Which biaxial strain in the (001) plane gives Mg3Hf2O7 (Cmc2_1) a minimum direct gap of 4.424 eV, within 0.050 eV? We find out by calculation with r2SCAN in VASP. Runs are available only at 0, +1.5, +3 and +4.5 %.

The search starts at 0 %, which gives 5.312 eV.

The search starts at the edge of the range of settings. That first value is already too high. So every remaining candidate lies on one side. Next comes +3 %. The result is 4.617 eV.

Draw a straight line through the last two results. It meets the target near +3.8 %. We run the nearest setting, +4.5 %, and get 4.410 eV.

This meets the target within the tolerance. The search took three runs.